### Which of the crystals that contain gallium has the shear modulus I was after

I searched 11 crystals that contain gallium for a shear modulus of 30.9 GPa, with a tolerance of 3.0 GPa, calculating one candidate at a time with PBEsol in the unnamed plane-wave code.

Here is the formation energy for each candidate, taken from earlier calculations:

```
candidate      structure  formation energy (eV/atom)
Al2GaAg3S6          P31m                      −0.634
Sc3Ga4InO12         C2/m                      −2.520
YMgGaSnN4             Pm                      −0.668
TaNb3Ga4O16        I-42m                      −2.356
Sr2CaGa3Ge3H3         R3                      −0.519
Ga3InB2P6             C2                      −0.248
AlGa5SbP5           P3m1                      −0.334
AlGaInN3            P3m1                      −0.589
Al2GaSb2As          P3m1                      −0.192
Al3GaO6              R-3                      −2.724
Sc3Ga2InN6          C2/m                      −1.002
```

For crystals that contain gallium, earlier results show that those with a higher formation energy mostly have a lower shear modulus, so I used that to guide the choice.

I began with Sc3Ga2InN6. Its shear modulus comes out at 106.9 GPa.

Since the value is too high, the next choice is Al2GaSb2As, whose formation energy is higher at −0.192 eV/atom. The result is 32.5 GPa.

This is the one, and the search ends here.